The question here is what biaxial strain in the (001) plane brings the strain normal to the plane of GaInAs2 (P-4m2) to 0.812 %, within 0.200 %. Runs with PBEsol in VASP are used to find it. The data set contains runs for -1.5, -0.75, +0.75 and +1.5 %, and for no other settings.

Starting at +1.5 %, the calculation gives -1.553 %. The current value is too low, and a crystal that is stretched in a plane usually gets thinner across it. The search therefore moves to +0.75 %, which gives -0.771 %. A linear estimate from the last two runs gives about -0.77 %. The next run is therefore at -0.75 %, the nearest available setting, and the result is 0.754 %. That lies close enough to the target of 0.812 %, so no further runs are needed.

The table below lists all of the runs described above, in the order in which they were made.

```
strain (%)	normal strain (%)
1.5	-1.553
0.75	-0.771
-0.75	0.754
```